Target transverse strain of Ga4SbAs3 (P-43m): search over strain along [110] under uniaxial stress

The strain along [110] under uniaxial stress at which the transverse strain of Ga4SbAs3 (P-43m) comes to −0.6 %, within 0.1 %, is sought. Calculations were performed with GFN1-xTB in tblite. No settings other than -3, -1.5, +1.5 and +3 % were considered in the calculations.

The search is started at +3 %, where −0.9 % is obtained. The next run used +1.5 %, which gave −0.4 %. This setting was chosen on the side indicated by physics, since a crystal that is stretched in one direction usually shrinks across it and the preceding value was too low. Between the neighbouring settings +1.5 % and +3 % the result passes through the target −0.6 %, but neither setting gives a value within the tolerance. A straight line through the two results meets the target at about +2.1 %. The closer setting is +1.5 %, with −0.4 %.